At which thickness of a film with (110) faces does the work function of TaAlCo2 (P4/mmm) reach 4.53 eV, within 0.01 eV? This is answered by calculations with PBEsol in VASP. The possible settings for a run are limited to 3.9, 5.9, 7.9 and 9.8 Å, so the answer has to be found among these values.

Run 1 is made at 9.8 Å. It gives 4.64 eV.

The value obtained at the extreme setting used first is too high. This leaves only the settings on one side to be examined, beginning with 7.9 Å, for which the calculation gives 4.57 eV.

The last step went the right way but not far enough, so the next run is at 5.9 Å, further on. It gives 4.53 eV.

This value satisfies the tolerance, so the protocol stops at this point.